The share of N replaced by As at which Ga2InN3 (Cmc2_1) reaches a given lattice parameter c

The question here is what share of N replaced by As brings the lattice parameter c of Ga2InN3 (Cmc2_1) to 6.549 Å, within 0.070 Å. Runs with PBE in VASP are used to find it. The data set contains runs for 0, 16.7, 50, 83.3 and 100 %, and for no other settings.

The first run, at 0 %, gives 5.386 Å. The search started at one end of the available settings. That first value is too low, so the remaining candidates all lie on one side, and 16.7 % comes next. Its result is 5.701 Å. A linear estimate from the last two runs gives about 62 %. The next run is therefore at 50 %, the nearest available setting, and the result is 6.089 Å. The last two runs define a straight line that meets the target at about 89 %. The nearest setting available is 83.3 %, where the calculation gives 6.538 Å. That lies close enough to the target of 6.549 Å, so no further runs are needed.